At which biaxial strain in the (001) plane does the volume per atom of PtSb2 (Pa-3) reach 24.0 Å³, within 0.1 Å³? We answer this with calculations using r2SCAN in VASP. For this question, the runs are limited to 0, +1, +2 and +3 %. Other settings cannot be computed here.

For a start, we try 0 %, which gives 22.9 Å³. The value so far is too low. Since stretching a crystal usually gives it more volume, the next run uses +1 %, and it gives 23.3 Å³. With a straight line through the two latest results, we expect the target near +2.7 %. The nearest setting we have is +3 %, and there we get 24.0 Å³. We have hit the target of 24.0 Å³ closely enough, so no more runs are needed. In total the search took three runs.